The question is which biaxial strain in the (11-20) plane gives BaMnO3 (P6_3/mmc) a strain normal to the plane of 2.00 %, to within 0.20 %. I answered it with PBEsol calculations in Quantum ESPRESSO. Runs are only available at -3, -1.5, +1.5 and +3 %.

At +3 % the result is -1.72 %. A crystal that is stretched in a plane usually gets thinner across it. With the current value too low, that points to +1.5 %, and the run there gives -0.90 %.

Drawing a straight line through the last two results gives about -3.8 %. At -3 %, the closest setting, the result is 2.10 %. That meets the target of 2.00 % within the tolerance, so no further runs are needed.